The task in this exercise is to find the biaxial strain in the (001) plane that brings the mean nearest-neighbour distance of MnAlInNi (P4/mmm) to 2.6378 Å, to within 0.0007 Å, using PBE as implemented in Quantum ESPRESSO. Calculations are available only at the following settings: 0, +1, +2 and +3 %.

We begin at 0 % and obtain 2.6238 Å. Physics tells us that stretching a crystal usually moves its atoms apart. With the current value too low, the search moves to +1 %, which gives 2.6271 Å. The last step helped but did not go far enough. At +2 % the result is 2.6315 Å. A straight line through the last two runs reaches the target at about +3.4 %. The nearest available setting is +3 %, which gives 2.6375 Å. With this result inside the tolerance, the search ends after four runs.

Below, the runs just described are set out in the order they were performed.

```
strain (%)  mean nearest-neighbour distance (Å)
0                                        2.6238
1                                        2.6271
2                                        2.6315
3                                        2.6375
```